As2Te3 (single layer): reaching a target band gap by varying the biaxial strain in its plane

This entry searches for the biaxial strain in its plane at which As2Te3 (single layer) has a band gap of 0.464 eV, within 0.010 eV. All runs use PBE+D3(BJ) in Quantum ESPRESSO. Before these calculations, all structures had been relaxed with r2SCAN. Runs are available only at 0, +1.2, +2.4 and +4.8 %.

Starting at 0 % gives 0.514 eV. The first run sat at an extreme setting and came out too high. That leaves settings on one side only. +2.4 % is next. It gives 0.402 eV. A straight line through the two latest runs meets the target at about +1.1 %. At +1.2 %, the nearest setting, the run gives 0.460 eV. That is close enough to 0.464 eV. Search done after three runs.